# Finding the right pressure for a target density of HgPbTeSe (P4/mmm)

At what pressure is the density of HgPbTeSe (P4/mmm) equal to 9.91 g/cm³, within 0.05 g/cm³? We settle this with PET-OMAD-S calculations in UPET 0.3.1. Only the settings 0, 2, 4 and 6 GPa can actually be computed here.

A first run at 0 GPa comes out at 9.02 g/cm³.

So far the result is too low. We know that pressure raises the density. That points us to 2 GPa, and this run gives 9.37 g/cm³.

From a linear estimate, the target should lie near 5.1 GPa. The closest setting available is 6 GPa, giving 9.94 g/cm³.

This lands close enough to 9.91 g/cm³, and we stop.

Here are all of these runs together, in the order in which we did them.

| pressure (GPa) | density (g/cm³) |
|---|---|
| 0 | 9.02 |
| 2 | 9.37 |
| 6 | 9.94 |